### The pressure at which MgTe (wurtzite) reaches a given volume per atom

The runs below search for the pressure that gives MgTe (wurtzite) a volume per atom of 32.56 Å³, allowing 0.20 Å³ either way. They were done with PET-MAD-S 1.6 in UPET 0.3.1. The data set contains runs for 0, 1.5, 3 and 6 GPa, and for no other settings.

At 0 GPa, the first calculation gives 33.82 Å³. The current value is too high, and pressure lowers the volume per atom. The search therefore moves to 3 GPa, which gives 31.35 Å³.

The last two runs define a straight line that meets the target at about 1.5 GPa. The nearest setting available is 1.5 GPa, where the calculation gives 32.49 Å³. The result is within the tolerance, so the search stops here.